Search of mercury-doped crystals that contain oxygen for a target change in volume per atom

Objective: identify which of 12 mercury-doped crystals that contain oxygen has a change in volume per atom of 3.65 %, within 0.10 %. The change in volume per atom is calculated with PET-OMat-S in UPET, one candidate at a time. Known distances to the site's neighbours of the candidates, from earlier calculations, are as follows.

\begin{tabular}{lrrr}
\hline
candidate & crystal structure & defect & mean distance to neighbours (Å) \\
\hline
Ag3BO3 & R-3c & Hg-doped, cell of 28 atoms & 2.5527 \\
ScGaCu2O4 & P-3m1 & Hg-doped, cell of 32 atoms & 2.3136 \\
InAg3O2 & R-3m & Hg-doped, cell of 24 atoms & 2.7604 \\
Li2TaNbO6 & R3 & Hg-doped, cell of 40 atoms & 2.4579 \\
AlInCu2O4 & R-3m & Hg-doped, cell of 32 atoms & 2.2916 \\
NbAlO4 & Pbcn & Hg-doped, cell of 48 atoms & 2.2446 \\
Al3In2CuO8 & Cm & Hg-doped, cell of 28 atoms & 2.3729 \\
Ag2O & CdI2 type & Hg-doped, cell of 27 atoms & 2.3616 \\
TiZnO3 & R-3 & Hg-doped, cell of 40 atoms & 2.3523 \\
Li2VAlO4 & P2/m & Hg-doped, cell of 32 atoms & 2.3148 \\
InGaZnO4 & R3m & Hg-doped, cell of 28 atoms & 2.1802 \\
K2TaNbO6 & Fm-3m & Hg-doped, cell of 30 atoms & 2.8750 \\
\hline
\end{tabular}

Within mercury-doped crystals that contain oxygen, earlier results link a larger distance to the site's neighbours to a smaller change in volume per atom in most cases. The selection relies on this.

1. First run: Hg-doped TiZnO3, giving 2.42 %.
2. To raise the value, a crystal with a smaller distance to the site's neighbours is taken: Hg-doped NbAlO4, at 2.2446 Å. Its result is 3.31 %.
3. From a straight line through the two latest results, the target corresponds to a distance to the site's neighbours of about 2.2035 Å. The next candidate is Hg-doped InGaZnO4, at 2.1802 Å, with a result of 3.63 %.

This crystal meets the target of 3.65 % within tolerance. The search ends after three runs.